The question addressed here is which of 9 crystals that contain silicon reaches a minimum direct gap of 3.0 eV, with a tolerance of 0.1 eV. It is answered by calculating the minimum direct gap with PBE in CP2K 2026.2, candidate by candidate. The crystal structures had been relaxed with PBEsol before these calculations were performed.

The following table lists the candidates together with their mean atomic mass, which is already known.

| candidate | structure | mean atomic mass (u) |
|---|---|---|
| HfSi2SnO8 | P3m1 | 40.1 |
| VCoSi | half-Heusler | 46.0 |
| ZrSi3O8 | P3m1 | 25.3 |
| Si3Sn | Fmm2 | 50.7 |
| ZrSi3O8 | C222 | 25.3 |
| Si5GeN8 | F-43m | 23.2 |
| Si2CN4 | P2_1/m | 17.7 |
| Zr3Si3N8 | R3 | 33.6 |
| Si2GeSnO8 | C2 | 31.3 |

In earlier results for crystals that contain silicon, those with a higher mean atomic mass have, for the most part, a smaller minimum direct gap. The selection of candidates takes this into account. For the first candidate, Si5GeN8, the calculation yields 3.5 eV. Too high, so ZrSi3O8 (P3m1) is tried next, with a higher mean atomic mass of 25.3 u. Its result is 4.7 eV. The result for ZrSi3O8 (P3m1) runs against the expected trend, moving away from the target. The mean atomic mass therefore offers only partial guidance, and the search continues. With the value too high, HfSi2SnO8 is chosen next for its higher mean atomic mass of 40.1 u. The calculation returns 3.0 eV. The deviation from the target is within the tolerance, which identifies this crystal as the one sought.